## Crystals that contain lanthanum: selection by longitudinal speed of sound

Candidates: 10 crystals that contain lanthanum. Target longitudinal speed of sound 5.571 km/s ± 0.090 km/s. One calculation per candidate, PBEsol, VASP 6.6.1. From earlier calculations, volume per atom is already available for each candidate:

| candidate | structure | volume per atom (Å³) |
|---|---|---|
| LaNi2B2C | I4/mmm | 11.4 |
| LaRu2As2 | I4/mmm | 18.3 |
| LaAgSb2 | P4/nmm | 25.5 |
| LaPd | Cmcm | 24.5 |
| LaFe2P2 | I4/mmm | 15.3 |
| La2SbAs | P4/mmm | 31.1 |
| LaCeO3 | P3m1 | 15.4 |
| LaClO | P4/nmm | 18.9 |
| La2AsP | P4/mmm | 27.6 |
| La2PSe | P4/mmm | 26.9 |

For crystals that contain lanthanum, earlier results give a trend: where the volume per atom is larger, the longitudinal speed of sound is mostly lower. The choice of candidates follows this.

The first candidate, LaAgSb2, gives 3.847 km/s.

This is too low, so the next candidate has a smaller volume per atom: LaNi2B2C, with 11.4 Å³. It gives 6.250 km/s.

Estimate by straight line: volume per atom ≈ 15.4 Å³. Next LaCeO3 (15.4 Å³): 5.091 km/s.

Linear estimate puts the volume per atom at about 13.7 Å³, so LaFe2P2 (15.3 Å³) is next. It gives 6.045 km/s.

End of search, no crystal found. Bounds on volume per atom implied by the results and the guiding rule: 15.3 Å³ to 15.4 Å³. No untried candidate lies inside these bounds. Closest: LaFe2P2 (6.045 km/s).